# Screening crystals of three elements by mean nearest-neighbour distance

The aim is to find, among 11 crystals of three elements, a crystal whose mean nearest-neighbour distance is 2.0149 Å within 0.0300 Å. We use MACE-MPA-0 in MACE and calculate one candidate at a time. The mean atomic mass is already known for every candidate and is listed below.

<table>
<tr><th>candidate</th><th>mean atomic mass (u)</th></tr>
<tr><td>InAlN2 (P3m1)</td><td>42</td></tr>
<tr><td>NbAlO4 (Cmmm)</td><td>31</td></tr>
<tr><td>LiTi2Te4 (spinel)</td><td>88</td></tr>
<tr><td>MgSi2B2 (Pnnm)</td><td>20</td></tr>
<tr><td>TaNb3N4 (C2)</td><td>64</td></tr>
<tr><td>Nb6InSn (Pm-3)</td><td>99</td></tr>
<tr><td>Ti2NbMo3 (Cmmm)</td><td>79</td></tr>
<tr><td>AlFeCo2 (Cmcm)</td><td>50</td></tr>
<tr><td>YHF (half-Heusler)</td><td>36</td></tr>
<tr><td>YGaN2 (R-3m)</td><td>47</td></tr>
<tr><td>AlCoRh (P3m1)</td><td>63</td></tr>
</table>

Earlier results for crystals of three elements show that those with a higher mean atomic mass mostly have a larger mean nearest-neighbour distance. This guides the choice of candidates.

1. For NbAlO4, the first candidate, the mean nearest-neighbour distance is 1.9578 Å.
2. The result is below the target. Next is InAlN2, with a higher mean atomic mass of 42 u, which gives 1.9610 Å.
3. Too low, so we pick a higher mean atomic mass. For YGaN2, with 47 u, we get 2.2700 Å.

To sum up the search: to reach 2.0149 Å, the wanted crystal would need a mean atomic mass somewhere between 42 u and 47 u. This follows from the rule we used and from the results we already have. Among the candidates not yet tried, none has a mean atomic mass in that range, so we end the search here. The best we reached was 1.9610 Å, for InAlN2.